# Selecting from crystals of space group I-42m that contain phosphorus by minimum optical phonon frequency

Target: a minimum optical phonon frequency of 100.21 cm⁻¹, within 3.00 cm⁻¹, among 10 crystals of space group I-42m that contain phosphorus. Candidates are run one by one with GFN1-xTB in tblite.

Earlier calculations give the following mean nearest-neighbour distance for the candidates.

\begin{tabular}{lr}
\hline
candidate & mean nearest-neighbour distance (Å) \\
\hline
In4SbP3 & 2.609 \\
In4AsP3 & 2.588 \\
Ga4SbAs2P & 2.485 \\
In4As3P & 2.600 \\
InB3P4 & 2.091 \\
Al4AsP3 & 2.395 \\
B4AsP3 & 1.988 \\
Al4As3P & 2.386 \\
Ga4SbAsP2 & 2.484 \\
Al4SbAsP2 & 2.404 \\
\hline
\end{tabular}

Earlier results for crystals of space group I-42m that contain phosphorus show that those with a larger mean nearest-neighbour distance mostly have a lower minimum optical phonon frequency. This guides the choice here. For In4AsP3, the first candidate, the result is 44.12 cm⁻¹. To bring the value up, Al4AsP3 follows, whose mean nearest-neighbour distance of 2.395 Å is smaller. Result: 100.71 cm⁻¹. With this result the search is complete: this crystal meets 100.21 cm⁻¹.